The aim is to find, among 9 crystals that contain niobium, one with a formation energy of -2.6454 eV/atom within 0.1000 eV/atom. Candidates are calculated one by one using PBEsol in SIESTA. For reference, the table below lists the mean nearest-neighbour distance of every candidate, taken from earlier calculations.

| candidate | mean nearest-neighbour distance (Å) |
|---|---|
| Nb3AgPtW3 (Pmmm) | 2.763 |
| Ta2Nb2CrN5 (C2/m) | 2.103 |
| K2TaNbO6 (Pm) | 2.112 |
| TiNb2VO8 (C2/m) | 1.978 |
| TiNb2MoN4 (P3m1) | 2.168 |
| NbMoS4 (Cmmm) | 2.383 |
| NbAl2CoNi2 (Amm2) | 2.494 |
| Nb5C2N3 (R-3m) | 2.194 |
| Nb2CrFe (P4/mmm) | 2.636 |

The search draws on a trend seen in earlier results for crystals that contain niobium, where a larger mean nearest-neighbour distance mostly comes with a higher formation energy.

1. For the first candidate, Nb2CrFe, the result is -0.0215 eV/atom.
2. The result lies above the target. We therefore move to a smaller mean nearest-neighbour distance and try TiNb2VO8 (1.978 Å), which gives -2.7874 eV/atom.
3. From the last two results, a linear estimate places the target at about 2.012 Å in mean nearest-neighbour distance. Among those left, Ta2Nb2CrN5 is nearest, with 2.103 Å, and returns -1.2464 eV/atom.

The search ends here without a match. On the basis of the results so far and the rule guiding the search, the wanted crystal should have a mean nearest-neighbour distance between 1.978 Å and 2.103 Å, but none of the candidates not yet calculated falls in that range. The closest result was that of TiNb2VO8, at -2.7874 eV/atom.